To find the pressure that brings the band gap of SiO2 (I-42d) to 7.91 eV (tolerance 0.03 eV), we ran a series of HSE06@PBE calculations in GPAW 26.7.0. Each structure had been relaxed with PBE before the present calculations. Within this study, runs can be made at 0, 2.5, 5 and 7.5 GPa and at no other setting.

Our initial setting of 7.5 GPa gives 8.23 eV.

2.5 GPa was tried next, because the first run, made at the end of the range of settings, gave a value that was too high and left candidates on one side only. It gave 7.89 eV.

Since this result is within the tolerance, no further runs were needed. In total, the search took two runs.